Selecting from films that contain oxygen by ionisation energy

The question is which of 11 films that contain oxygen has an ionisation energy of 5.198 eV, within 0.100 eV. The ionisation energy is calculated for one candidate at a time with rVV10 in VASP 6.6.1. Structural relaxation had been performed separately, with PBEsol, before the values reported here were computed. For each candidate, the band gap has already been calculated. The values are as follows.

```
candidate         crystal structure                     film  band gap (eV)
Ta3P3Se2O13(100)                  –  10 Å, Se at the surface            0.7
SiO2(101)                    rutile                   11.3 Å            3.7
Mg2CdO3(010)                   Immm                    6.7 Å            1.8
Li2O(311)                         –  14 Å, Li at the surface            2.5
Ba2HfO4(001)                 I4/mmm                   20.0 Å            2.6
Ti2SiO3(11-20)                    –   8 Å, Si at the surface            0.4
LiTaO3(11-20)                   R3c                   10.3 Å            3.5
Li9AgO5(311)                      –  14 Å, Ag at the surface            1.0
Ga2O3(0001)                    R-3c                    9.0 Å            2.8
YNbO4(001)                     P2/c                   10.5 Å            3.6
In2Si2O7(110)                  C2/m                   15.6 Å            2.3
```

Earlier results show a trend for films that contain oxygen: those with a larger band gap mostly have a higher ionisation energy. Candidates are chosen with this in mind.

The first calculation concerns In2Si2O7(110). Its ionisation energy comes out at 7.407 eV. The result lies above the target. Moving to a smaller band gap, the next candidate is Ti2SiO3(11-20) (0.4 eV), which gives 4.284 eV. The straight line defined by the two most recent results reaches the target at a band gap near 1.0 eV. Accordingly, Li9AgO5(311) is calculated next, its band gap of 1.0 eV being the closest among those left. The result is 4.969 eV. This is below the target, so a crystal with a larger band gap is taken next. The choice is Mg2CdO3(010), whose band gap is 1.8 eV, and it gives 5.209 eV. With this result inside the tolerance, the search identifies this crystal as the one sought.